Calculations with PBEsol in Quantum ESPRESSO are carried out on 14 films with (11-20) faces that contain selenium, one at a time, to find one with an ionisation energy of 4.82 eV, within 0.06 eV.

The table below lists the previously calculated band gap for each of the candidates.

```
candidate               crystal structure                    film  band gap (eV)
Pb2SeS(11-20)                        P3m1                   8.4 Å          0.768
Cd2HgTe2Se(11-20)                    P3m1                   9.0 Å          1.023
NaBiSe2(11-20)                        R3m                   4.9 Å          1.431
MnHgSeS(11-20)                       P3m1                   8.3 Å          0.243
Rb3Sr3Se2C3O7F3(11-20)                  –  8 Å, Se at the surface          2.785
Zn4CdTe2Se3(11-20)                    R3m                   8.3 Å          1.644
Cd2Pb3Te4Se(11-20)                   R-3m                   8.8 Å          0.661
InCuSe2(11-20)                        R3m                   6.1 Å          0.238
Cd5Se2S3(11-20)                       R3m                   6.3 Å          1.609
MgSe(11-20)                      wurtzite                  10.5 Å          2.765
Cd3TeSe2(11-20)                      P3m1                   8.8 Å          1.293
Y4TeSeC2(11-20)                         –  7 Å, Te at the surface          0.661
MgHg2SeS2(11-20)                     P3m1                   8.4 Å          1.203
Zn3SeS2(11-20)                        R3m                   7.7 Å          2.408
```

Earlier results for films with (11-20) faces that contain selenium show that those with a larger band gap mostly have a higher ionisation energy. This relation is used to guide the choice of candidates.

The search begins with Cd2HgTe2Se(11-20). Its ionisation energy is calculated to be 5.24 eV. This is too high, so a crystal with a smaller band gap is chosen next: Cd2Pb3Te4Se(11-20), with a band gap of 0.661 eV. It gives 4.79 eV. This crystal meets the criterion, and no further candidates need to be examined.